Which of 13 crystals of space group R-3m that contain carbon has a product of resistivity and mean free path of 7.9 ×10⁻¹⁶ Ω m², within 0.4 ×10⁻¹⁶ Ω m²? We calculate the product of resistivity and mean free path for one candidate at a time, with PBEsol in the unnamed plane-wave code. For each candidate, earlier calculations provide the volume per atom. We list these values below.

| candidate | volume per atom (Å³) |
|---|---|
| ZrHfC2 | 12.471 |
| Nb2AlC | 14.572 |
| ZrNbC2 | 11.792 |
| TaNbC2 | 10.981 |
| V2AlC | 11.919 |
| Ti2CN | 9.586 |
| Hf3C2 | 14.564 |
| TiVC2 | 9.261 |
| Zr2CN | 12.280 |
| Ti2C | 12.840 |
| Ti2AlC | 13.688 |
| Hf2CN | 11.843 |
| Ti2GaC | 13.317 |

The choice follows a trend from earlier results for crystals of space group R-3m that contain carbon: a larger volume per atom mostly comes with a larger product of resistivity and mean free path. The first candidate is Ti2AlC. Its product of resistivity and mean free path comes out as 17.4 ×10⁻¹⁶ Ω m². Too high. TaNbC2 has a smaller volume per atom, 10.981 Å³. Its result is 7.9 ×10⁻¹⁶ Ω m². So this crystal is the one we want. The search ends.